# Searching iridium-doped crystals for a wanted substitution energy

The target is a substitution energy of 7.818 eV, within 0.100 eV, among 10 iridium-doped crystals. Each candidate's substitution energy is calculated in turn with r2SCAN in the unnamed plane-wave code.

Previous calculations provide the distance to the site's neighbours for all candidates, as follows:

```
candidate   crystal structure                      defect  mean distance to neighbours (Å)
In2S3                    R-3c  Ir-doped, cell of 30 atoms                             2.41
Ti                        hcp  Ir-doped, cell of 36 atoms                             2.86
Ru                        hcp  Ir-doped, cell of 36 atoms                             2.68
CdAs2                  I4_122  Ir-doped, cell of 24 atoms                             2.43
Hf4Co7Ge6               Im-3m  Ir-doped, cell of 34 atoms                             2.54
Cu3Pt              Cu3Au type  Ir-doped, cell of 32 atoms                             2.59
Si3N4                  P6_3/m  Ir-doped, cell of 42 atoms                             1.97
AlCo2Si2                P-3m1  Ir-doped, cell of 45 atoms                             2.53
Zr2InPd2Sb              I-42d  Ir-doped, cell of 24 atoms                             2.74
SnS2                    Fd-3m  Ir-doped, cell of 24 atoms                             2.38
```

Earlier results for iridium-doped crystals point to a rule that holds for most of them: a larger distance to the site's neighbours goes with a lower substitution energy. The candidates were picked on that basis.

For Ir-doped AlCo2Si2, the first candidate, the result is -0.140 eV.

Since the value is too low, the next choice is Ir-doped Si3N4, whose distance to the site's neighbours is smaller at 1.97 Å. The result is 7.813 eV.

This is the crystal in question. The search is finished after two runs.